We sought the strain along [0001] under uniaxial stress at which the band gap of BaAlBO3F2 (P-62c) reaches 8.322 eV, within 0.010 eV. The band gap was calculated with HSE06@PBE in GPAW. Before these calculations, the structures were relaxed with r2SCAN. Only -1.5, -0.75, 0, +0.75 and +1.5 % are available as settings for the runs.

We started at 0 %. This gives 8.293 eV. The value is too low, and one run does not show which way to go. A run at +1.5 % gives 8.185 eV. A straight line through the last two runs reaches the target at about −0.40 %. The nearest available setting is −0.75 %, which gives 8.346 eV. No available setting reaches 8.322 eV within the tolerance. The two neighbouring settings −0.75 % and 0 % give results on either side of it. Of these, −0.75 % is closer, with 8.346 eV. Linear interpolation places the target at about −0.41 %.